### Search for a target band gap among crystals that contain selenium

We looked for a band gap of 1.586 eV, within 0.080 eV, among 13 crystals that contain selenium. One candidate at a time was calculated with PBE+D3(BJ)+U in VASP. Previous calculations give the volume per atom of all candidates. They are summarised in the table that follows.

```json
[
  {"candidate": "MgZnSeS", "structure": "P3m1", "volume per atom (Å³)": 22.2},
  {"candidate": "Cd4Se3S", "structure": "P-43m", "volume per atom (Å³)": 27.8},
  {"candidate": "ZnCdSeS", "structure": "P3m1", "volume per atom (Å³)": 23.5},
  {"candidate": "Mg2Zn3CdSe3S3", "structure": "P31m", "volume per atom (Å³)": 22.6},
  {"candidate": "Mg2Zn3CdSe6", "structure": "P31m", "volume per atom (Å³)": 24.4},
  {"candidate": "MgZn3Cd2Se6", "structure": "P31m", "volume per atom (Å³)": 24.9},
  {"candidate": "ZnCdSe2", "structure": "P3m1", "volume per atom (Å³)": 25.4},
  {"candidate": "Hg4Se3S", "structure": "P-43m", "volume per atom (Å³)": 28.6},
  {"candidate": "Zn4Se3S", "structure": "P-43m", "volume per atom (Å³)": 21.4},
  {"candidate": "MgZnSe2", "structure": "P3m1", "volume per atom (Å³)": 24.0},
  {"candidate": "Mg4Se3S", "structure": "P-43m", "volume per atom (Å³)": 24.9},
  {"candidate": "ZnHgSe2", "structure": "R3m", "volume per atom (Å³)": 25.7},
  {"candidate": "MgZn3Cd2Se3S3", "structure": "P31m", "volume per atom (Å³)": 23.0}
]
```

The search is guided by a trend seen in earlier results for crystals that contain selenium. In these, a larger volume per atom is mostly accompanied by a smaller band gap.

The first calculation, for Cd4Se3S, gave 0.673 eV.

The value was too low. The next candidate, ZnCdSe2, has a smaller volume per atom of 25.4 Å³, and it gave 0.824 eV.

To raise the result, the next candidate needed a smaller volume per atom. MgZn3Cd2Se3S3, with 23.0 Å³, gave 1.134 eV.

The last result fell short of the target. We therefore moved to a smaller volume per atom and calculated MgZnSeS (22.2 Å³), obtaining 1.902 eV.

A linear estimate from the last two results places the target near a volume per atom of 22.5 Å³. The closest remaining candidate is Mg2Zn3CdSe3S3 (22.6 Å³), which gave 1.531 eV.

It is therefore the crystal that was looked for. The search required five runs.